At which strain along a shortest lattice vector under uniaxial stress does the work function of TaFeSe4 (single layer) reach 4.827 eV, within 0.005 eV? We answer this with PBEsol calculations in Quantum ESPRESSO. All crystals entered the calculations in structures previously relaxed with PBE. Calculations can be done at 0, +1.2, +2.4 and +3.6 % only, which sets the resolution of the answer.

At +3.6 %, the first result is 4.886 eV. Run one was made at the edge of the available settings. Its value was too high, which leaves settings on one side only. Setting +2.4 % comes next and gives 4.858 eV.

A linear estimate from the last two runs puts the target near +1.1 %. We run at +1.2 %, the closest available setting, and obtain 4.826 eV. That meets the target of 4.827 eV within the tolerance. The search ends after three runs.